This section looks for a surface energy of 0.636 J/m², to within 0.100 J/m², among 10 films with (10-10) faces. The surface energy of each candidate is computed separately with PBEsol in VASP. For each candidate, the mean nearest-neighbour distance from earlier calculations is given in the table.

```
candidate        crystal structure    film  mean nearest-neighbour distance (Å)
TaN(10-10)                   P-62m   6.0 Å                               1.9734
Mg2PtSi(10-10)            P6_3/mmc   3.7 Å                               2.3906
ZnNiTe2(10-10)               P-3m1   7.3 Å                               2.6258
CuAuSn2(10-10)               P-3m1   7.3 Å                               2.6271
ZrHf2CN2(10-10)              P-3m1  11.2 Å                               2.1608
CsC8(10-10)                 P6/mmm  17.2 Å                               1.6220
LiMg2(10-10)                 P-3m1   5.5 Å                               3.0126
BaZnO2(10-10)               P3_121   6.8 Å                               2.0572
AlP(10-10)                wurtzite   6.7 Å                               2.3049
PdTe2(10-10)             CdI2 type   3.5 Å                               2.6166
```

The choice is guided by earlier results for films with (10-10) faces, in which a larger mean nearest-neighbour distance mostly coincides with a lower surface energy.

1. The first candidate is CuAuSn2(10-10), with a surface energy of 0.860 J/m².
2. The value is too high, so we turn to LiMg2(10-10), whose mean nearest-neighbour distance is larger at 3.0126 Å. Its result is 0.655 J/m².

The crystal matches the target value 0.636 J/m² within the tolerance, which ends the search.